For WSi2 (I4/mmm), the share of Si replaced by Ge is sought at which the lattice parameter a equals 4.551 Å within 0.008 Å. The search uses HSE06 as implemented in the unnamed plane-wave code. Only the settings 0, 12.5, 62.5, 87.5 and 100 % are available for these runs.

A first calculation at 62.5 % returns 4.632 Å. This is above the target, and a single run does not show which way to move, so a second run is made at 87.5 %. It gives 4.671 Å. A straight line through the last two runs reaches the target at about 11 %. The nearest available setting is 12.5 %, which gives 4.555 Å. This falls within tolerance, so the search is complete after three runs.

All runs discussed in this section are collected in the table below, in chronological order.

\begin{tabular}{lr}
\hline
share replaced (\%) & a (Å) \\
\hline
62.5 & 4.632 \\
87.5 & 4.671 \\
12.5 & 4.555 \\
\hline
\end{tabular}